For ZnHgSe2 (R3m), we want a volume per atom of 24.9 Å³ (within 0.1 Å³) and ask which biaxial strain in the (0001) plane gives it. Calculations with PBEsol in GPAW were used to find out. Our choice was restricted to the settings we could actually run, which were -2, -1, 0, +1 and +2 %.

The run at 0 % comes out at 25.5 Å³. Since stretching a crystal usually gives it more volume and our value was too high, it made sense to try −2 % next. That run gave 24.9 Å³. That lies within the tolerance of the target, so no more runs are needed.